The question is at which pressure the band gap of LaAgO2 (R-3m) reaches 2.89 eV, within 0.01 eV. I answer it with PBEsol calculations in the unnamed code. Keep in mind that the setup allows 0, 2.5, 5 and 10 GPa and nothing else.

Starting at 0 GPa, I get a value of 2.97 eV.

The first run was made at an extreme of the available settings, and the value obtained was too high. Only the settings on one side therefore remain, and 2.5 GPa is taken next. It gives 2.93 eV.

From the last two runs, a linear estimate gives about 5.0 GPa. The nearest available setting is 5 GPa, and there I get 2.90 eV.

It falls within the tolerance, which ends the search after three runs.